Share of Ru replaced by Fe as a control parameter for the lattice parameter c of IrRu (WC type)

We want to find the share of Ru replaced by Fe at which IrRu (WC type) has a lattice parameter c of 4.3344 Å, to within 0.0006 Å. The calculations are done with CHGNet 0.3.0 in the chgnet package. Each run must use one of the settings 0, 5.56, 8.33 and 12.5 %. Other settings are not available.

At 12.5 %, the first calculation gives 4.3278 Å. We started at the edge of the range of settings, and the value obtained there falls short of the target. This leaves only one side open. The second step therefore takes 8.33 %, and the calculation returns 4.3323 Å. Drawing a straight line through the last two results, we expect the target near 6.4 %. The closest setting we can use is 5.56 %. It gives 4.3344 Å. The search ends at 5.56 %: the value 4.3344 Å meets the target of 4.3344 Å, after three runs.